For Os (hcp), the biaxial strain in the (0001) plane is sought at which the Fermi velocity equals 7.68 ×10⁵ m/s to within 0.03 ×10⁵ m/s. Each run uses optB86b-vdW in VASP 6.6.1. The available settings are limited to -1.6, -0.8, 0, +0.8 and +1.6 %.

The first run, at 0 %, gives 7.80 ×10⁵ m/s. The value is above the target. Since a single run gives no direction, a second run follows at +0.8 %, with 7.70 ×10⁵ m/s. With this result inside the tolerance, the search is complete after two runs.